## Which strain along [110] under uniaxial stress gives the target uniaxial stress in Ba4Sb2O (I4/mmm)

Which strain along [110] under uniaxial stress gives Ba4Sb2O (I4/mmm) a uniaxial stress of 0.9 GPa, within 0.2 GPa? This is found by calculation, with PBE+D3(BJ) in SIESTA. Runs are possible only at -3, -1.5, +1.5 and +3 %.

The first run, at −1.5 %, gives −1.1 GPa. So far the result is too low. It is known that more stretching needs more tensile stress. The search therefore moves to +3 %, which gives 1.9 GPa.

A straight line through the two latest points meets the target at roughly +1.5 %. Next is +1.5 %, the nearest available, giving 1.0 GPa. This lies close enough to the target of 0.9 GPa, and the search stops after three runs.